**Adjusting the biaxial strain in the plane normal to [001] to reach a set pressure in Re (hcp)**

We sought the biaxial strain in the plane normal to [001] at which the pressure of Re (hcp) reaches 11 GPa to within 1 GPa, using PBE calculations in the unnamed plane-wave code. Runs are available at -3, -2, -1.5, -1, -0.5, +0.5, +1, +1.5, +2.5 and +3 % and at no other settings.

The first run was performed at -1.5 % and gave 8 GPa. It is known that stretching a crystal lowers the pressure in it. With the current value too low, the search moved to -3 %, where the result was 18 GPa. A linear estimate based on the last two runs places the target near -1.95 %. We therefore calculated at -2 %, the closest available setting, and obtained 11 GPa. The result is within the tolerance, and no further runs were needed. In total the search took three runs.